This section searches 10 crystals of four elements for one with a volume per atom of 15.2 Å³. A deviation of 0.5 Å³ is allowed. Each candidate is calculated separately with PBE in VASP 6.6.1. The following table gives the mean atomic mass of each candidate, which is already known.

| candidate | structure | mean atomic mass (u) |
|---|---|---|
| Mn8Ga2Co13C6 | Fm-3m | 48.87 |
| Hf2CoPd2Si4 | Imm2 | 82.34 |
| MgCdC2O6 | R-3 | 25.67 |
| SrFeSe2N | P4/mmm | 63.08 |
| Zr2Si6Ge3C5 | P3m1 | 39.31 |
| Zn2HgSe2S | Imm2 | 86.89 |
| Sm2Mn2Al2Fe13 | C2/m | 62.66 |
| Y2Al5BN8 | P3m1 | 27.22 |
| Dy2MnNi2Si5 | Ibam | 63.77 |
| BaTm2NiSe5 | I4/mcm | 103.19 |

The choice of candidate follows earlier results. For crystals of four elements, the mean atomic mass and the volume per atom mostly rise together.

I started with Zn2HgSe2S. The calculation gives 24.6 Å³.

This is too high. The next choice is Zr2Si6Ge3C5, which has a lower mean atomic mass of 39.31 u. Its result is 14.8 Å³.

The target of 15.2 Å³ is met within the tolerance. The search over crystals took two runs.